Screening crystals of two elements for a target electron–phonon coupling constant

The question is which of 12 crystals of two elements reaches an electron–phonon coupling constant of 0.274, with a tolerance of 0.020. Candidates are calculated individually with PBEsol in the unnamed plane-wave code. The following values of the Drude plasma energy come from earlier calculations on the candidates.

```
candidate  structure  Drude plasma energy (eV)
Hf2Ge         I4/mcm                       3.8
ZnCu       CsCl type                       9.8
Zr2S        P6_3/mmc                       2.7
TaNb            Cmmm                       8.8
TaNi3         I4/mmm                       4.3
Al2Ni         P2_1/m                       4.8
Ta3W           Fm-3m                       8.6
Al5W             R32                       4.3
SnAs            I4mm                       7.2
AlAu5          P-62m                       7.4
LiMg          P4/mmm                       7.0
Ru3Mo          P-6m2                       7.1
```

For crystals of two elements, earlier results link a higher Drude plasma energy with a larger electron–phonon coupling constant in most cases. Candidates are picked on that basis.

1. The first calculation, for Ru3Mo, yields an electron–phonon coupling constant of 0.732.
2. Above target. Next is Zr2S, chosen for its lower Drude plasma energy (2.7 eV), with the result 0.286.

Zr2S meets the target with 0.286, after two runs in total.